Calculations in SIESTA with LDA are used here. They should find the biaxial strain in the (10-10) plane at which MgZn2O3 (P3m1) reaches a density of 5.004 g/cm³, within 0.010 g/cm³. For this search, the available settings are -3, -1.5, 0, +1.5 and +3 %. Values in between cannot be calculated.

Run one is at +1.5 %. It yields 4.811 g/cm³. Here the result is too low. It is known that stretching a crystal usually lowers its density. Following this, we try −1.5 %. It yields 4.933 g/cm³. A straight line through the last two runs reaches the target near −3.2 %. The closest available setting is −3 %. It gives 5.000 g/cm³. At −3 %, the result of 5.000 g/cm³ meets the target. In total, three runs were made.

All runs so far appear in the next table. They are given in the order in which they were made.

```
strain (%)	density (g/cm³)
1.5	4.811
-1.5	4.933
-3	5.000
```